A search among crystals that contain zinc for a prescribed band gap

The target is a band gap of 0.39 eV, within 0.08 eV, among 13 crystals that contain zinc. The band gap is obtained for one candidate at a time from LDA calculations in GPAW. The crystal structures used here had previously been relaxed with PBEsol.

For all candidates, the mean atomic mass is available beforehand. The values are as follows.

```
candidate          mean atomic mass (u)
HgZnTe2 (P3m1)                   130.29
ZnWSe4 (P2/c)                     94.18
Na3LiZn2S4 (Imm2)                 33.49
ZnFeO2 (P4/mmm)                   38.31
Mg3Zn5O8 (P3m1)                   32.99
ZnCN2 (I-42d)                     26.35
MgZnO2 (P4mm)                     30.42
ZnHgS2 (R3m)                      82.52
InGaZnO4 (Imma)                   44.85
ZnHgTeSe (P3m1)                  118.14
ZnPbSeS (P3m1)                    95.90
ZnSnN2 (Pna2_1)                   53.03
Zn2TeSe (P2)                      84.33
```

In earlier results for crystals that contain zinc, the mean atomic mass and the band gap mostly move in opposite directions: a higher mean atomic mass goes with a smaller band gap. This is used to select candidates. The first crystal calculated is InGaZnO4, with the result 1.58 eV. As the value exceeds the target, the next candidate is chosen with a higher mean atomic mass. This is Zn2TeSe (84.33 u), which yields 0.39 eV. This crystal is therefore the one sought, and the search ends.